### Finding the biaxial strain in the (001) plane at which HfO2 (I4_1/amd) reaches a target mean nearest-neighbour distance

The goal is a mean nearest-neighbour distance of 2.009 Å for HfO2 (I4_1/amd), within 0.002 Å, by adjusting the biaxial strain in the (001) plane. The runs below were done with PET-OMAD-S in UPET 0.3.1. Of all the settings one might want, only -3, -2, -1 and 0 % can actually be computed.

A first run at 0 % comes out at 2.047 Å. The value so far is too high. Since stretching a crystal usually moves its atoms apart, the next setting to try is -2 %, which gives 2.022 Å. A linear estimate based on the last two runs suggests -3.0 %. The closest setting is -3 %, and the calculation there gives 2.010 Å. That is within tolerance of the target, so the search stops here.